### Which of the films with (110) faces has the wanted surface energy

Which of 13 films with (110) faces has a surface energy of 0.571 J/m², to within 0.100 J/m²? I answer it with LDA in the unnamed code, one candidate after another. From earlier calculations, the candidates have the following values of mean nearest-neighbour distance.

```
candidate,crystal structure,film,mean nearest-neighbour distance (Å)
Ta2Nb4C3(110),C2/m,8.9 Å,2.1071
CaF2(110),fluorite,3.8 Å,2.1764
PbS(110),rock salt,10.4 Å,2.8098
LaNiSi(110),I4_1md,4.4 Å,2.3601
NiCu2(110),fluorite,5.6 Å,2.2715
MnZnS2(110),P4/mmm,9.8 Å,2.3973
FeSi(110),CsCl type,17.4 Å,2.3095
Co2Ni2Pd(110),I4mm,7.1 Å,2.3643
AlN(110),zinc blende,9.2 Å,1.8310
WB(110),I4_1/amd,4.4 Å,2.0218
Fe3CoB2(110),Fmm2,7.0 Å,2.0134
ThS(110),rock salt,6.0 Å,2.7557
Ti2Ag(110),I4/mmm,8.1 Å,2.7119
```

Earlier results for films with (110) faces show that those with a larger mean nearest-neighbour distance mostly have a lower surface energy, and I use that to guide the choice.

1. Ta2Nb4C3(110) goes first, at 3.393 J/m².
2. Since the result lies above the target, I pick PbS(110), whose mean nearest-neighbour distance is larger at 2.8098 Å. It gives 0.635 J/m².

This meets the target 0.571 J/m² within the tolerance, and the search ends with this crystal.